The task is to find the shear strain between [0001] and [11-20] at which MoN (P6_3/mmc) has a mean nearest-neighbour distance of 2.138 Å, within 0.003 Å, using r2SCAN+SOC calculations in the unnamed plane-wave code. Runs are possible at 0, +1.5, +3 and +4.5 %, and at no other settings.

To begin with, a calculation at 0 % yields 2.156 Å.

With the first run at a limit of the range and its value too high, the remaining candidates all lie on one side. Trying +3 % next gives 2.129 Å.

A straight line through the last two runs reaches the target at about +2.0 %. The nearest available setting is +1.5 %, which gives 2.143 Å.

The search ends without a match. The settings +1.5 % and +3 % are neighbours, and the target of 2.138 Å lies between their results, yet neither comes within the tolerance. The closer of the two is +1.5 %, with 2.143 Å, and a straight line between the two results reaches the target at about +2.0 %.